Question for this entry: which of the 10 crystals that contain aluminium reaches a band gap of 1.28 eV (within 0.10 eV)? Each candidate gets its own PBEsol calculation in VASP. For each candidate I already have the mean atomic mass:

| candidate | mean atomic mass (u) |
|---|---|
| Al4GaP5 (I-4) | 33 |
| SmTi2AlN (P4/mmm) | 57 |
| Al2Ni5Cu (I4/mmm) | 51 |
| LiAl2Hg2 (P4/nmm) | 92 |
| Al6GaAs6P (Cm) | 51 |
| AlInAsN (Pmm2) | 58 |
| TiAl2Mo (Pmmm) | 49 |
| LuAlO3 (P3m1) | 50 |
| Al5As2P3 (I-4m2) | 38 |
| MgZrAl2O6 (R32) | 27 |

From what I have seen before for crystals that contain aluminium, the band gap tends to fall as the mean atomic mass rises. I pick candidates on that basis.

Starting with AlInAsN, I get a band gap of 0.00 eV.

Too low. I moved to Al5As2P3, whose mean atomic mass is lower (38 u), and got 1.32 eV.

This is within tolerance, so the search ends here after two runs.